Suppose we want the maximum zone-centre phonon frequency without LO shift of Ge (diamond) to be 228.2 cm⁻¹, give or take 0.4 cm⁻¹. What biaxial strain in the (001) plane is needed? Calculations with GFN1-xTB, using tblite, will tell us. You cannot pick any setting you like, though. A run can be carried out at -1, -0.5, 0, +0.5 and +1 % only.

Our first calculation is at +0.5 %. The result is 226.1 cm⁻¹.

Since the result is too low and one point tells us nothing about the direction, we add a run at +1 %. This gives 223.7 cm⁻¹.

Fitting a straight line to the last two runs puts the target at about +0.06 %. Running at the nearest available setting, 0 %, we obtain 228.0 cm⁻¹.

The result is close enough to the target value of 228.2 cm⁻¹, so no further runs are needed.